This memo tracks a search through 14 crystals that contain nickel for a bulk modulus of 153.49 GPa, within 2.00 GPa. Each candidate is run separately with PBEsol in CP2K.

Earlier calculations give the following formation energy for each candidate.

\begin{tabular}{lrr}
\hline
candidate & structure & formation energy (eV/atom) \\
\hline
NiIrSi4 & P4/mmm & -0.483 \\
NiSi2 & fluorite & -0.424 \\
TiNiGe & half-Heusler & -0.722 \\
Al3Ni4Sn & Im-3m & -0.398 \\
TiNiSi2 & P4/mmm & -0.571 \\
FeNiSi4 & P4/mmm & -0.421 \\
ZnNi2Ge & Heusler & -0.235 \\
Al2NiRu & P4/mmm & -0.661 \\
TiAlNi2 & Heusler & -0.630 \\
NiPdSiGe & Pmm2 & -0.357 \\
VNiSb & half-Heusler & -0.055 \\
VNiAs & half-Heusler & -0.195 \\
TiNi3 & Cu3Au type & -0.492 \\
AlNi3 & Cu3Au type & -0.451 \\
\hline
\end{tabular}

Earlier results for crystals that contain nickel show that a higher formation energy mostly goes with a lower bulk modulus. We use that to guide the choice.

Our first run is on NiSi2, which gives 156.54 GPa. Too high. Next is Al3Ni4Sn, whose formation energy is higher at −0.398 eV/atom, and it gives 160.62 GPa. Al3Ni4Sn moved us further from the target, contrary to the rule of thumb. So formation energy alone does not decide it, and we continue. Since the value is too high, we try NiPdSiGe, which has a higher formation energy of −0.357 eV/atom. Result: 153.99 GPa. This crystal fits the requirement, which wraps up the search after three runs.